## Selection of crystals of three elements by Fermi velocity

The question was which of 9 crystals of three elements had a Fermi velocity of 4.7 ×10⁵ m/s, within 0.2 ×10⁵ m/s. It was answered by PW91 calculations in Quantum ESPRESSO 7.5, one candidate after another. For each candidate, the mean nearest-neighbour distance from earlier calculations is given here.

```
candidate  structure  mean nearest-neighbour distance (Å)
TaWMo           P3m1                               2.7664
Li2InRh        F-43m                               2.7366
TaInS2         P-6m2                               2.5888
TiTaSi2         Pmmm                               2.5979
ZrVC2         P4/mmm                               2.2092
LiAg2Ge      Heusler                               2.7871
ZrHfN2        P4/mmm                               2.2829
ZrNbN2        P4/mmm                               2.2539
ZrWC2          P-6m2                               2.2267
```

Among crystals of three elements, a larger mean nearest-neighbour distance mostly went with a higher Fermi velocity in earlier results, and the search made use of this.

The first calculation, for ZrHfN2, gave a Fermi velocity of 9.8 ×10⁵ m/s.

To bring the value down, a smaller mean nearest-neighbour distance was needed. ZrVC2, with a mean nearest-neighbour distance of 2.2092 Å, came next and gave 3.9 ×10⁵ m/s.

A linear estimate from the last two results placed the target near a mean nearest-neighbour distance of 2.2192 Å. The closest remaining candidate was ZrWC2, at 2.2267 Å, which gave 4.9 ×10⁵ m/s.

With this, the crystal matching 4.7 ×10⁵ m/s had been found, after three runs.